Longitudinal speed of sound as a selection criterion within crystals of space group Cc that contain sulfur

Among 8 crystals of space group Cc that contain sulfur, which has a longitudinal speed of sound of 4.7 km/s, within 0.1 km/s? To find out, we calculated the longitudinal speed of sound of one candidate at a time with PET-OMAD-S in UPET 0.3.1. The following table lists the mean nearest-neighbour distance of each candidate, taken from earlier calculations.

| candidate | mean nearest-neighbour distance (Å) |
|---|---|
| AlGaTeS2 | 2.34 |
| GaInS3 | 2.29 |
| Ga2S3 | 2.25 |
| In2S3 | 2.46 |
| MgAg2SnTe3S | 2.58 |
| Al2S3 | 2.23 |
| Ga2TeSeS | 2.39 |
| CdAg2SnTe3S | 2.60 |

The choice is guided by earlier results for crystals of space group Cc that contain sulfur: those with a larger mean nearest-neighbour distance mostly have a lower longitudinal speed of sound.

A first calculation for In2S3 gives 3.0 km/s. The result falls short of the target, which points to a crystal with a smaller mean nearest-neighbour distance. For Al2S3, with 2.23 Å, the value is 5.4 km/s. Fitting a straight line to the last two results gives a mean nearest-neighbour distance of about 2.30 Å for the target. The next candidate is GaInS3 (2.29 Å), the nearest one remaining, which gives 3.5 km/s. A straight line through the last two results puts the target at a mean nearest-neighbour distance of about 2.25 Å. Of the candidates left, Ga2S3 comes nearest (2.25 Å), and it gives 4.2 km/s. Taken together, the results so far and the rule that guided the search place the wanted crystal at a mean nearest-neighbour distance between 2.23 Å and 2.25 Å. None of the candidates not yet computed falls within this interval, so the search ends here. The closest result was obtained for Ga2S3, at 4.2 km/s.